## Selecting from point defects in crystals that contain lead by defect formation energy

Using MACE with MACE-MPA-0, we calculate the defect formation energy of 9 point defects in crystals that contain lead, one at a time, until one reaches 5.48 eV within 0.10 eV.

Earlier calculations provide the following outward shifts of the neighbours for the candidates.

```
candidate,crystal structure,defect,mean outward shift of neighbours (Å)
CdPbTe2,R-3m,"Cd vacancy, cell of 27 atoms",0.1
CaPdPb,P-62m,"Pd vacancy (next to 3 Ca and 6 Pb), cell of 26 atoms",0.0
CaPbTe2,P4/mmm,"Te vacancy (next to 4 Ca and 2 Pb), cell of 31 atoms",0.1
Pb5Sb,R32,"Pb-on-Sb antisite, cell of 24 atoms",0.0
SiPbC2,P3m1,"Si vacancy (site 1 of 2), cell of 31 atoms",0.3
TiSnPb2O6,I4mm,"Pb vacancy, cell of 29 atoms",0.1
ZrTiPb2O6,Imm2,"Ti-on-Zr antisite, cell of 40 atoms",-0.1
LaPbB12,P4/mmm,"B vacancy (site 2 of 3), cell of 27 atoms",0.0
Ir2Pb2O7,Fd-3m,"Ir vacancy, cell of 43 atoms",0.3
```

Among point defects in crystals that contain lead, a larger outward shift of the neighbours has mostly gone with a higher defect formation energy in earlier results. We use this to pick candidates. We start with the Pd vacancy in CaPdPb, which gives 1.10 eV. The value is too low, and the Si vacancy in SiPbC2, having a larger outward shift of the neighbours of 0.3 Å, is therefore examined. It gives 5.43 eV. This is the crystal we were after, which completes the search.